Which of 8 crystals of space group Amm2 has an effective hole mass of 0.32 mₑ, within 0.04 mₑ? The effective hole mass is calculated with PW91 in GPAW, one candidate at a time. All structures used here come from an earlier relaxation with PBE.

The minimum direct gap of each candidate is known from earlier calculations:

| candidate | minimum direct gap (eV) |
|---|---|
| Mg2Zn2SeS3 | 2.1 |
| Ag4SeS | 0.7 |
| HfGeO3 | 3.1 |
| KLaHf2O6 | 3.8 |
| GeSnO3 | 2.1 |
| Na4SeS | 1.4 |
| ZrGeO3 | 3.1 |
| Cu4SeS | 0.4 |

Among crystals of space group Amm2, a larger minimum direct gap has mostly gone with a larger effective hole mass in earlier results. The search uses this to pick candidates.

First calculated: KLaHf2O6, giving 1.40 mₑ.

The result is too high. We move to a crystal with a smaller minimum direct gap, Na4SeS (1.4 eV), which gives 0.49 mₑ.

A straight line through the last two results puts the target at a minimum direct gap of about 1.0 eV. Of the crystals left, Ag4SeS comes nearest, at 0.7 eV, and gives 0.41 mₑ.

Above the target. Next is Cu4SeS, with a minimum direct gap of 0.4 eV, which is smaller. The calculation gives 0.32 mₑ.

That matches the target 0.32 mₑ within the tolerance, and the search ends after four runs.